You wanted to know what share of Zn replaced by Mg brings the volume per atom of LaZn (CsCl type) to 29.44 Å³, give or take 0.30 Å³. I ran PET-MAD-S 1.6 calculations in UPET to find out. The calculations can only be run at 0, 25, 50, 75 and 100 %.

A first calculation at 25 % came out at 27.49 Å³. Too low, then, though from one point there's no telling which way to go. I therefore did a second run at 50 %, which came out at 28.88 Å³. The change was in the right direction, only too small. The next run, further on at 100 %, gave 31.58 Å³. As the target is bracketed by the runs at 50 % and 100 %, I chose a point in between, 75 %, which gave 30.33 Å³. So the search ends without a match. The target, 29.44 Å³, falls between the results for the neighbouring settings 50 % and 75 %, and neither is within the tolerance. The closest result is 28.88 Å³, for 50 %. On a straight line between the two, the target would be met at about 60 %.